A longitudinal speed of sound of 4.09 km/s, to within 0.03 km/s, is the aim of a search among 10 crystals that contain selenium. Candidates are calculated one at a time with Stillinger-Weber in LAMMPS. The table below gives the mean atomic mass, which is known beforehand for each candidate.

```
candidate           mean atomic mass (u)
Hg3SeS2 (R3)                         124
Hg5Se4S (I-4m2)                      135
Zn5CdSe3S3 (Cm)                       64
Cd5TeSe4 (I-4m2)                     101
Zn5HgTe4Se2 (P3m1)                   100
Zn2Hg2SeS3 (P3m1)                     88
Hg5SeS4 (R3m)                        121
Cd5HgSe4S2 (P3m1)                     95
Cd4Te2SeS (P3m1)                     102
Zn2Hg3Se2S3 (R3m)                     99
```

Among crystals that contain selenium, a lower longitudinal speed of sound is mostly seen where the mean atomic mass is higher, according to earlier results. This guides the selection.

A longitudinal speed of sound of 3.41 km/s is obtained for the first candidate, Hg3SeS2. This is too low, so a crystal with a lower mean atomic mass is taken next: Zn2Hg3Se2S3, with 99 u. It gives 3.98 km/s. The last two results, joined by a straight line, suggest a mean atomic mass of about 94 u. Among those left, Cd5HgSe4S2 (95 u) is closest, and it gives 4.07 km/s. The target value of 4.09 km/s is reached with this crystal, after three runs in total.